### Tuning the mean nearest-neighbour distance of AlGaIn2P4 (I-4) by biaxial strain in the (100) plane

For AlGaIn2P4 (I-4), the biaxial strain in the (100) plane is sought at which the mean nearest-neighbour distance equals 2.4155 Å within a tolerance of 0.0010 Å. The calculations use GFN1-xTB in tblite. At settings other than -2, -1, 0 and +1 %, no runs could be done.

A first run is made at 0 %. It gives 2.4236 Å. It is known that stretching a crystal usually moves its atoms apart. With the current value too high, the search therefore moves to −2 %, where the result is 2.4086 Å. A straight line through the last two runs reaches the target at about −1.1 %. The nearest available setting is −1 %, which gives 2.4160 Å. The deviation from the target is now within the tolerance, and the search is concluded.